Which of 12 crystals of space group P-31m has a lattice parameter a of 7.032 Å, within 0.090 Å? To answer this, I calculated the lattice parameter a of one candidate after another with PET-OMat-S+D3(BJ) in UPET 0.3.1.

For all candidates, the mean atomic mass is known beforehand. The values are listed below.

```
candidate   mean atomic mass (u)
BiI3                       147.4
ZrHf2Se6                   102.4
YI3                        117.4
Zr2HfSe6                    92.8
MgSn2Br6                    82.3
MgSn2I6                    113.7
SbI3                       125.6
Sc6Ga2InN9                  36.1
CaSb2O6                     42.2
ScI3                       106.4
AsI3                       113.9
SrSb2O6                     47.5
```

In earlier results for crystals of space group P-31m, the ones whose mean atomic mass is higher mostly have a lattice parameter a that is larger. This trend, which I apply only within crystals of space group P-31m, guided the choice. The first candidate is BiI3, whose lattice parameter a comes out as 7.499 Å. Since the result exceeds the target, the next candidate has a lower mean atomic mass. I took YI3 (117.4 u) and obtained 7.443 Å. Because this is too high, I picked ZrHf2Se6 next, with a lower mean atomic mass (102.4 u). The calculation yields 6.464 Å. The last two results, joined by a straight line, point to a mean atomic mass of about 111.1 u. Among those left, MgSn2I6 is closest, at 113.7 u. It yields 7.588 Å. A linear estimate from the last two points gives a mean atomic mass of about 108.1 u, so I chose ScI3, whose mean atomic mass of 106.4 u is the nearest among the remaining candidates. This gives 7.117 Å. This crystal is therefore the one I was looking for.